Searching crystals that contain iridium for a target density

This search goes through 9 crystals that contain iridium one at a time, calculating the density with PET-OMAD-S in UPET, until one reaches 21.318 g/cm³ within 0.300 g/cm³. Each candidate's mean atomic mass, already known, is given below.

```
candidate    structure  mean atomic mass (u)
Al6PtIr2          Pmmm                 82.38
AlIr         CsCl type                109.60
IrSbS            P2_13                115.35
CaIr2      cubic Laves                141.51
Al6Cu2Ir          P2/m                 53.47
HfTaIr6          Fm-3m                189.09
AlCuIr            Imma                 94.25
CaIrSi3           I4mm                 63.31
TiIrSi2         Pmc2_1                 74.06
```

For crystals that contain iridium, earlier results show that a higher mean atomic mass mostly goes with a higher density. The choice of candidate follows this.

First up is TiIrSi2: its density comes out at 8.848 g/cm³.

The result is below the target, so we moved to HfTaIr6, whose mean atomic mass is higher at 189.09 u. It gives 21.174 g/cm³.

This is the crystal sought, so the search ends here.